For TiCoSi (Pnma), we vary the shear strain between [100] and [010] until the mean nearest-neighbour distance matches 2.356 Å within 0.001 Å. All runs use PET-OMAD-S in UPET. The available settings are limited to 0, +1.2, +2.4 and +3.6 %.

At 0 %, the first calculation yields 2.368 Å.

The result at the extreme setting exceeds the target, which leaves settings on a single side. Of these, +2.4 % is the next to run, and it returns 2.356 Å. This value is within the tolerance, which ends the search.